Pressure as a control parameter for the band gap of MgZnO2 (P3m1)

The question addressed here is the pressure needed for the band gap of MgZnO2 (P3m1) to reach 1.561 eV within 0.007 eV. It is answered by PBE+D3(BJ) calculations run in ABINIT. All calculations start from structures relaxed beforehand with PBE. Calculations are available only at 0, 2.5, 5, 7.5 and 10 GPa.

A first calculation at 0 GPa yields 1.503 eV. A value that is too low at the extreme setting of the range leaves only one direction open. The search continued with 2.5 GPa and obtained 1.544 eV. Since the last step did not go far enough, the setting is advanced to 7.5 GPa, which yields 1.610 eV. With the target bracketed by 2.5 GPa and 7.5 GPa, the next calculation uses 5 GPa, yielding 1.581 eV. No available setting meets the tolerance. The results for 2.5 GPa and 5 GPa, which are neighbours, bracket the target of 1.561 eV without reaching it. Of the two, 2.5 GPa comes closest at 1.544 eV. Linear interpolation places the target at about 3.6 GPa.

The following table summarises every run discussed above, listed in the order of execution.

```
pressure (GPa)  band gap (eV)
0                       1.503
2.5                     1.544
7.5                     1.610
5                       1.581
```